The minimum direct gap of MgSiO3 (Pbcn) is to reach 5.000 eV, within 0.020 eV, by choice of the biaxial strain in the (001) plane. Runs use LDA in Quantum ESPRESSO. Calculations can be run at -2.4, -1.2, 0, +1.2 and +2.4 % only.

At 0 % the result is 4.794 eV. The result lies below the target, and a single run gives no direction. The run at +1.2 % gives 4.681 eV. A straight line through the last two runs reaches the target at about −2.2 %. The nearest available setting, −2.4 %, gives 5.008 eV. That is close enough to the target, so the search stops here.